To locate the biaxial strain in the (001) plane giving a maximum zone-centre phonon frequency without LO shift of 433 cm⁻¹ (within 1 cm⁻¹) for AlP (zinc blende), a series of r2SCAN calculations was run in VASP 6.6.1. The grid of settings comprised -1.6, -0.8, 0, +0.8 and +1.6 % only.

The search began at −0.8 %, where the value was 446 cm⁻¹. The result exceeded the target. With only one point available, the direction of change was unknown, and a further run at −1.6 % gave 452 cm⁻¹. From the last two points, a linear estimate put the target at roughly +0.93 %. The closest setting, +0.8 %, was used next and gave 437 cm⁻¹. The straight line through the previous two runs crossed the target at about +1.44 %. At +1.6 %, the setting nearest to this, the value was 433 cm⁻¹. This agreed with the target of 433 cm⁻¹ within the tolerance, and no more runs were needed after four runs.